Our task is to find the share of Co replaced by In that brings the maximum atomic spin moment of CoSi (CsCl type) to 0.081 μB, within 0.020 μB. Each trial is a calculation with PBEsol, run in the unnamed plane-wave code. Only a fixed set of settings can be run: 0, 3.12, 6.25 and 12.5 %.

The search begins at 0 %, and this run gives 0.514 μB. The first setting tried was the outermost one available. The value it produced was too high. Only one direction is left open. The next run uses 3.12 % and returns 0.512 μB.

The last step went the right way but not far enough. The next run goes further, to 12.5 %, and gives 0.082 μB. The result lies within the tolerance, so no further runs are needed.